Finding the strain along [001] under uniaxial stress that gives HfPbO3 (P4mm) a chosen volume per atom

The question is what strain along [001] under uniaxial stress brings the volume per atom of HfPbO3 (P4mm) to 13.906 Å³, give or take 0.010 Å³. It is settled by PBEsol calculations in VASP 6.6.1. Runs are possible only at -1.6, -0.8, 0, +0.8 and +1.6 %.

First run at 0 %: the result is 14.010 Å³.

So far the result is too high. It is known that stretching a crystal usually gives it more volume. The search therefore moves to -1.6 %, which gives 13.906 Å³.

This lies close enough to the target of 13.906 Å³, and the search stops after two runs.